## Searching crystals that contain tantalum for a target formation energy

Using SIESTA with PBEsol, we go through 10 crystals that contain tantalum, one at a time, to find a formation energy of -3.029 eV/atom within 0.100 eV/atom.

Earlier calculations give the mean nearest-neighbour distance of each candidate, listed below.

| candidate | mean nearest-neighbour distance (Å) |
|---|---|
| Ta3SiC2 (P6_3/mmc) | 2.27 |
| TaCu3Te2Se2 (Cmm2) | 2.48 |
| Ta6GaPb (Pm-3) | 2.66 |
| LaTiTaNbO8 (P2) | 1.98 |
| Na2TaNbO6 (Pmm2) | 2.08 |
| TaNb (CsCl type) | 2.84 |
| SrLi2Ta2O7 (I4/mmm) | 2.03 |
| TiTaAl4 (Amm2) | 2.71 |
| Ta3Cu4 (I4/mmm) | 2.58 |
| Ta2NbC3 (C2/m) | 2.21 |

We let earlier results for crystals that contain tantalum guide the choice. In those, the ones with a larger mean nearest-neighbour distance mostly have a higher formation energy.

We start with Na2TaNbO6, whose formation energy comes out as -2.717 eV/atom.

Since the result is above the target, we pick a crystal with a smaller mean nearest-neighbour distance, namely SrLi2Ta2O7 (2.03 Å). It gives -2.989 eV/atom.

With this result within the tolerance, we have found our crystal after two runs in total.